Among 11 crystals that contain indium, which one reaches a minimum direct gap of 1.217 eV within 0.070 eV? The minimum direct gap is calculated for a single candidate at a time, using PW91 in GPAW 26.7.0. All structures used here had first been relaxed with PBEsol.

The mean atomic mass of each candidate is already known and is listed below.

```
candidate          mean atomic mass (u)
Sc2InN3 (I4/mmm)                  41.13
InAlSb2 (R3m)                     96.33
InAlSb2 (I-42d)                   96.33
AlGaIn2S6 (P-6m2)                 51.87
Sc2InN3 (P-3m1)                   41.13
AlGa2In2As5 (Cm)                  77.07
GaInCu2O4 (P-3m1)                 46.95
GaInO3 (R3c)                      46.51
AlInO3 (R-3c)                     37.96
MgGaInO4 (R3m)                    38.98
AlGaInN3 (Cmc2_1)                 42.26
```

To choose the next candidate, we rely on a trend seen in earlier results for crystals that contain indium: a higher mean atomic mass mostly comes with a smaller minimum direct gap.

1. GaInO3 goes first, with a minimum direct gap of 1.868 eV.
2. Too high, so we move to a higher mean atomic mass and try AlGaIn2S6 (51.87 u). Its result is 0.411 eV.
3. The straight line through the last two results meets the target at a mean atomic mass of about 48.90 u, so GaInCu2O4, with 46.95 u, comes next. It gives 1.064 eV.

No untried candidate has a mean atomic mass between 46.51 u and 46.95 u, which is where the results so far and the search rule place the wanted crystal. The search therefore closes here, after three runs, with GaInCu2O4's 1.064 eV as the closest result.